Tuning the band gap of MnBi2Te2Se2 (R3m) by biaxial strain in the (0001) plane

The aim was to find the biaxial strain in the (0001) plane at which the band gap of MnBi2Te2Se2 (R3m) reached 0.55 eV, within 0.01 eV. This was done with PBE calculations in SIESTA 5.4.2. Before these calculations, the structures had been relaxed using PBE+D3(BJ). The calculations were restricted to the settings -1, 0, +1 and +2 %, and no other values were accessible.

The first run, at 0 %, gave 0.63 eV. Too high a value had been obtained, and with only one run the direction was unclear. At +2 %, the second run gave 0.47 eV. Drawing a straight line through the last two results placed the target near +1.0 %. The closest setting available was +1 %, and it gave 0.55 eV. Since this fell within the tolerance, the search stopped after three runs.

The table below collects every run from this section, in the order in which they were performed.

| strain (%) | band gap (eV) |
|---|---|
| 0 | 0.63 |
| 2 | 0.47 |
| 1 | 0.55 |